Reaching a set density in CoNiAg (P3m1) by varying the strain along [0001] under uniaxial stress

Goal: find the strain along [0001] under uniaxial stress at which CoNiAg (P3m1) has a density of 9.404 g/cm³ (±0.006 g/cm³). All runs used MACE-MPA-0 in MACE. Runs are only available at -2.25, -1.5, -0.75 and 0 %.

First run at 0 %, result 9.283 g/cm³. The value is too low, and since stretching a crystal usually lowers its density, the next run uses −1.5 %. It gives 9.363 g/cm³. The last two runs, joined by a straight line, put the target near −2.27 %. The closest available, −2.25 %, gives 9.400 g/cm³. That is close enough, so the search stops after three runs.